You wanted to know which of the 17 crystals that contain copper has an effective electron mass of 0.70 mₑ, within 0.03 mₑ. Since the effective electron mass has to be calculated for one candidate at a time, I ran them one after another with AM05 in SIESTA 5.4.2.

The table below lists the minimum direct gap of each candidate, taken from earlier calculations.

| candidate | structure | minimum direct gap (eV) |
|---|---|---|
| NaLi2CuO2 | I4mm | 2.856 |
| ScGaCu2O4 | P-3m1 | 1.491 |
| CsCu2Br3 | Cmcm | 1.827 |
| AlIn2Cu3O6 | C2/m | 1.164 |
| CsLi2CuO2 | I4/mmm | 2.557 |
| Cu4SiGeS6 | P1 | 0.484 |
| GaInCu2O4 | P-3m1 | 0.891 |
| RbLi2CuO2 | I4mm | 3.027 |
| KCuCl2 | P4/mmm | 1.151 |
| SrCu2S2 | I4/mmm | 1.038 |
| CuScO2 | P6_3/mmc | 2.452 |
| AlCd2CuTe4 | I-42m | 0.912 |
| Cu3AgO2 | R-3m | 0.766 |
| KLi2CuO2 | I4mm | 3.010 |
| NaCu2Br3 | Cmcm | 1.861 |
| SrLuCuS3 | Cmcm | 1.419 |
| AlGaCu2O4 | P-3m1 | 2.049 |

Earlier results for crystals that contain copper show that those with a larger minimum direct gap mostly have a larger effective electron mass, and I used this to guide the choice. My first choice was AlCd2CuTe4, and its effective electron mass turned out to be 0.09 mₑ. That is too low, so next I took a crystal with a larger minimum direct gap: CsLi2CuO2, whose minimum direct gap is 2.557 eV. It gave 0.52 mₑ. To bring the value up, the next candidate needed a larger minimum direct gap, so I took RbLi2CuO2 (3.027 eV), which gave 0.69 mₑ. This is therefore the crystal the search was meant to find, reached after three runs.